A target formation energy among crystals of space group I-42m

Which of 13 crystals of space group I-42m has a formation energy of −3.099 eV/atom, within 0.100 eV/atom? The formation energy is calculated with PBE in SIESTA 5.4.2 for one candidate at a time. Each candidate's mean atomic mass is known beforehand and appears in the table below.

```
candidate,mean atomic mass (u)
ZnAg2PbS4,77.07
Rb3NbO8,39.78
SrZrAl2O6,32.88
ZnAg2SiS4,54.68
Zr3SnO8,43.36
BaZrAl2O6,37.85
Cu2HgSiTe4,108.27
SrNb2PbO6,57.66
Zr3HfSe8,90.33
ZnIn2Se4,87.27
BaSrHf2O6,67.79
MnCu2SnS4,53.62
Ga4As3P,66.83
```

Among crystals of space group I-42m, a higher mean atomic mass has mostly gone with a higher formation energy in earlier results, and this guides the search.

To begin with, Cu2HgSiTe4 is calculated and yields −0.052 eV/atom. Since the result is too high, the next candidate has a lower mean atomic mass. This is MnCu2SnS4, at 53.62 u, and it gives −0.464 eV/atom. Next, because the value is too high, comes SrZrAl2O6, whose mean atomic mass of 32.88 u is lower. Its result is −3.076 eV/atom. The crystal thus meets the target within the tolerance, and the search ended.